Which of 12 films with (010) faces has an ionisation energy of 5.8 eV, within 0.1 eV? To answer this, the ionisation energy was calculated for one candidate at a time with PBEsol+D3(BJ) in GPAW. Before these calculations, the structures had been relaxed with r2SCAN.

From earlier calculations, the band gap is already known for every candidate. These values are collected below.

```
candidate,crystal structure,film,band gap (eV)
NaNO2(010),Imm2,10.8 Å,1.93
Mg2Zn4Te3S3(010),Cm,12.4 Å,1.72
CsBaI3(010),Pnma,10.5 Å,3.58
Ag4TeSe(010),Pc,8.7 Å,0.57
Ga6As5P(010),Cm,6.0 Å,0.29
AlGa2As2P(010),Cm,5.9 Å,0.35
Cd3Te2Se(010),Imm2,6.7 Å,1.53
Ge2SnN4(010),P2_1/m,8.0 Å,0.25
Al3GaIn2As3P3(010),Cm,6.1 Å,0.53
ZnCdSeS(010),Pmc2_1,21.1 Å,1.16
LiInSe2(010),Pna2_1,12.6 Å,1.82
AlIn2P3(010),Cc,10.5 Å,1.44
```

For films with (010) faces, earlier results indicate that the ionisation energy is mostly higher where the band gap is larger. This relation was used to choose candidates. The search opens with Ag4TeSe(010), whose ionisation energy comes out at 4.9 eV. Below target. Next is CsBaI3(010), chosen for its larger band gap (3.58 eV), with the result 5.8 eV. Hence this crystal is the one being looked for, and no further candidates need to be examined.